## On the biaxial strain in the (110) plane required for a chosen volume per atom in Ge (diamond)

Using UPET at the PET-OMAD-S level, we search for the biaxial strain in the (110) plane at which Ge (diamond) attains a volume per atom of 22.48 Å³, to within 0.02 Å³. Runs are available exclusively at -1.5, -1, -0.5 and 0 %, and no intermediate settings were examined.

An initial run at 0 % yields 22.80 Å³. The result to date is too high. It is established that stretching a crystal usually gives it more volume, so the search continues with -0.5 %, for which a value of 22.64 Å³ is obtained. The last two runs, joined by a straight line, indicate a setting of about -1.00 %. The nearest available choice is -1 %, returning 22.48 Å³. The result agrees with 22.48 Å³ to within the tolerance, so the search ends here, after three runs in total.